Among 11 crystals of space group P4mm that contain molybdenum, one is to be found whose elastic constant C11 equals 283 GPa within a tolerance of 9 GPa. The candidates are calculated one after another, with MACE-MPA-0 in MACE. For each candidate, the formation energy has been calculated previously. These values are collected in the table.

```
candidate   formation energy (eV/atom)
NiCuPtMo9                        0.060
TaCo3Ru3Mo                      -0.064
AlNiRuMo                        -0.311
CuPtRuMo9                        0.101
TiIr3Ru3Mo                      -0.313
TiCu2Mo                          0.025
Ti3CoRuMo                       -0.426
TiTaCo9Mo                       -0.176
CoCuPtMo9                        0.093
Nb3Mo3C4                        -0.279
MnAl2Mo3                        -0.170
```

For crystals of space group P4mm that contain molybdenum, earlier results indicate that the elastic constant C11 is mostly lower where the formation energy is higher. This trend is used in choosing the next candidate. A first calculation is made for TiCu2Mo, giving 156 GPa. This is too low, so a crystal with a lower formation energy is taken next: MnAl2Mo3, whose formation energy is -0.170 eV/atom. It gives 281 GPa. Since the target of 283 GPa is met within the tolerance, this crystal is taken as the answer.